**A survey of crystals that contain niobium for a chosen effective hole mass**

Out of 12 crystals that contain niobium, we look for a crystal whose effective hole mass comes to 1.628 mₑ, allowing 0.080 mₑ. Its effective hole mass is computed candidate by candidate with PBE in CP2K 2026.2. It should be kept in mind that the geometries come from a prior relaxation with PBEsol. From earlier calculations, we know the band gap of each candidate. The values are collected in the table below.

| candidate | structure | band gap (eV) |
|---|---|---|
| Li4TaNb2BiO12 | R3 | 2.02 |
| TaNb2VO10 | Pm | 1.59 |
| Y2TaNbO8 | P-1 | 3.55 |
| Ba2YNbO6 | Fm-3m | 3.01 |
| Li2NbVO6 | R3 | 2.57 |
| Li2TaNbO6 | Amm2 | 3.41 |
| TaNb2SbO10 | P4mm | 1.02 |
| Ba3NbGa3Si2O14 | P321 | 3.62 |
| NbVMn2O7 | Cm | 0.48 |
| NbSn2SbO6 | Amm2 | 1.21 |
| YNbO4 | P-4m2 | 1.69 |
| La2YNbO7 | Ama2 | 2.96 |

Earlier results for crystals that contain niobium show that those with a larger band gap mostly have a larger effective hole mass as well. This trend guides the choice of which candidate to try next. Taking NbSn2SbO6 first, we obtain 0.568 mₑ. Being below the target, the result points toward a larger band gap, so we calculate La2YNbO7 (2.96 eV) and find 1.616 mₑ. With that, the search is over, since this crystal matches the target within the tolerance after two runs.